Searching among sheets that contain indium for a given in-plane Young's modulus

The task is to find, among 14 sheets that contain indium, a crystal whose in-plane Young's modulus is 13.1 N/m, with a tolerance of 2.0 N/m. Each candidate is calculated in turn using PET-OMat-S in UPET.

Earlier calculations give the mean nearest-neighbour distance for every candidate, as set out in the following table.

| candidate | mean nearest-neighbour distance (Å) |
|---|---|
| In2TeSe | 2.78 |
| Li3Ga2InS6 | 2.37 |
| InCl3 | 2.56 |
| InI | 3.24 |
| GaInSe3 | 2.53 |
| GaInS3 | 2.38 |
| Ga5InTe2Se3S | 2.50 |
| GaIn5Te2Se3S | 2.61 |
| GaInTe3 | 2.75 |
| GaInCl6 | 2.43 |
| In6Te2Se3S | 2.68 |
| InBr | 3.02 |
| InCl | 2.85 |
| Ga4In2Te2Se3S | 2.51 |

Earlier results for sheets that contain indium show that those with a larger mean nearest-neighbour distance mostly have a lower in-plane Young's modulus. This guides the choice of the next candidate.

Starting with GaInCl6, we obtain an in-plane Young's modulus of 21.5 N/m. That is too high, so the next candidate is a crystal with a larger mean nearest-neighbour distance: GaInSe3, whose mean nearest-neighbour distance is 2.53 Å. It gives 65.7 N/m. The result for GaInSe3 runs against the expected tendency and moves away from the target. Other things besides mean nearest-neighbour distance must play a part, so the search continues. As the result lies above the target, the next choice is InI, with a larger mean nearest-neighbour distance of 3.24 Å. It gives 11.3 N/m. This is the crystal that was sought, so the search stops after three runs.